Searching crystals that contain hafnium for a chosen elastic constant C12

To find which of 10 crystals that contain hafnium reaches an elastic constant C12 of 70 GPa, to within 6 GPa, the candidates go through PET-OMat-S calculations in UPET one at a time. The following table lists the volume per atom of the candidates, known from earlier calculations.

```
candidate            volume per atom (Å³)
HfVO4 (P-42_1m)                     11.49
HfCo3 (R-3m)                        12.77
HfNi2 (cubic Laves)                 13.70
HfTiB2 (P4/mmm)                     12.98
HfAl3 (I4/mmm)                      17.15
Zr2HfWO8 (P-4m2)                    11.15
Hf3Al2W3C4 (P-3m1)                  13.67
Hf2CN (P4/mmm)                      12.10
Zr3Hf (Cu3Au type)                  23.02
HfTaVN3 (P3m1)                      10.48
```

A pattern from earlier results for crystals that contain hafnium helps here: those whose volume per atom is larger mostly have an elastic constant C12 that is lower.

First up is HfVO4, which gives 192 GPa.

The value is above the target, so the next choice is Zr3Hf, with a larger volume per atom of 23.02 Å³, and it gives 72 GPa.

The value lies within the tolerance, which makes this crystal the answer to the search.